Here the search runs over 12 crystals of space group R3m, seeking a density of 2.84 g/cm³ within 0.30 g/cm³. We compute one candidate at a time, with PBEsol in GPAW.

The candidates and their known mean atomic masses are as follows.

| candidate | mean atomic mass (u) |
|---|---|
| ZnGeAs2 | 72.0 |
| TaNbC | 95.3 |
| YInSeS | 78.7 |
| CoPdSeO | 65.1 |
| CoNiMoSi3 | 49.6 |
| K4CdAsP | 53.5 |
| NbInSi2 | 66.0 |
| MgZnTe2 | 86.2 |
| K3Li3AsP | 30.5 |
| Al8C4S3O | 23.5 |
| RuBiO3 | 71.6 |
| NaIO3 | 39.6 |

Among crystals of space group R3m, a higher mean atomic mass has mostly gone together with a higher density in earlier results, and we use this to choose.

For the first candidate, YInSeS, the calculation gives 5.03 g/cm³. Too high. The next candidate, NbInSi2, has a lower mean atomic mass (66.0 u) and gives 5.91 g/cm³. The result for NbInSi2 runs against the guide and away from the target, which shows that the mean atomic mass alone does not settle the matter. The search continues. To bring the value down, we pick CoNiMoSi3, whose mean atomic mass of 49.6 u is lower. This yields 6.15 g/cm³. Here the rule of thumb fails, since CoNiMoSi3 moves the result away from the target. We bear in mind that the mean atomic mass is not all that counts and continue. To bring the value down, we pick Al8C4S3O, whose mean atomic mass of 23.5 u is lower. This yields 2.63 g/cm³. With 2.63 g/cm³, Al8C4S3O meets the target of 2.84 g/cm³, after four runs.